### Finding the biaxial strain in the (0001) plane that gives MoTeSe (P-6m2) a chosen maximum zone-centre phonon frequency without LO shift

We want to find the biaxial strain in the (0001) plane at which MoTeSe (P-6m2) has a maximum zone-centre phonon frequency without LO shift of 338 cm⁻¹, give or take 1 cm⁻¹. To do so, we run calculations with rev-vdW-DF2 in VASP 6.6.1. It helps to keep in mind that the calculations cover just -2, -1, 0, +1 and +2 %, and nothing beyond these settings.

We begin at 0 %, which gives 330 cm⁻¹. The value is below the target, but from one run we cannot yet tell which way the setting should change. A second run at +2 % gives 322 cm⁻¹. A linear estimate from the last two runs puts the target near -2.0 %. The nearest setting we can use is -2 %, and it yields 337 cm⁻¹. With this, the target of 338 cm⁻¹ is met within the tolerance, and no further runs are needed.